I sought, among 9 crystals that contain germanium, a crystal with a bulk modulus of 56.75 GPa within 4.00 GPa. The bulk modulus was computed with LDA in the unnamed plane-wave code, one candidate at a time. The table below gives the mean nearest-neighbour distance for each candidate, as obtained in earlier calculations.

| candidate | structure | mean nearest-neighbour distance (Å) |
|---|---|---|
| TaGeC2 | P6_3mc | 2.01 |
| MnPtGe | P6_3/mmc | 2.52 |
| Si7GeSnC7 | R3m | 1.94 |
| LaNbSiGeO8 | I-4m2 | 1.77 |
| Si11Ge | R3 | 2.34 |
| Si7Ge3SnC5 | Cm | 2.01 |
| WSiGe2O8 | C2/m | 1.84 |
| Ti2Pt2SiGe | P-4m2 | 2.52 |
| Mg2Ge | antifluorite | 2.72 |

Among crystals that contain germanium, a larger mean nearest-neighbour distance has mostly gone together with a lower bulk modulus in earlier results, and I let this guide my choice.

The first candidate is Si11Ge, with a bulk modulus of 94.78 GPa.

As the value is too high, I went on to MnPtGe, whose mean nearest-neighbour distance of 2.52 Å is larger. The calculation gives 164.72 GPa.

The result for MnPtGe does not follow the rule of thumb and lies further from the target. The mean nearest-neighbour distance is therefore not the only factor, and I continue. Since the value exceeds the target, the next candidate should have a larger mean nearest-neighbour distance. I chose Mg2Ge (2.72 Å) and obtained 56.29 GPa.

This is the crystal I was looking for, so the search ends here, after three runs.